The aim is to find, among 14 crystals that contain arsenic, one with a minimum optical phonon frequency of 40.42 cm⁻¹ (tolerance 3.00 cm⁻¹). Candidates are calculated one by one using SevenNet-0+D3(BJ) in SevenNet.

Previous calculations supply the bulk modulus of each candidate, shown in the table that follows.

\begin{tabular}{lrr}
\hline
candidate & structure & bulk modulus (GPa) \\
\hline
AlGaSbAs & P3m1 & 56.10 \\
SbAsTe2S & R3m & 39.17 \\
In2BiAs & P-4m2 & 41.72 \\
ScNbAs2 & P-6m2 & 114.73 \\
Lu2AsPO8 & I-4m2 & 151.05 \\
InCdAsTe & R3m & 42.08 \\
Al2SbAs & Pmm2 & 61.90 \\
Sb2As2Te5Se & R3m & 46.85 \\
AlGa3Sb2As2 & P3m1 & 54.97 \\
CaInAs & P3m1 & 49.06 \\
Bi5AsTe3Se3 & P3m1 & 47.56 \\
ZnAlAsSe & R3m & 67.38 \\
Al2InAs2P & Cm & 73.44 \\
In3As2P & I-4m2 & 56.33 \\
\hline
\end{tabular}

For crystals that contain arsenic, earlier results link a higher bulk modulus to a higher minimum optical phonon frequency in most cases, so candidates were chosen with this in mind.

Starting with AlGa3Sb2As2, the calculated minimum optical phonon frequency is 31.32 cm⁻¹. Too low. Moving to a higher bulk modulus, the search takes Al2SbAs, at 61.90 GPa, which returns 41.63 cm⁻¹. This crystal is therefore the one sought, and the search ends here.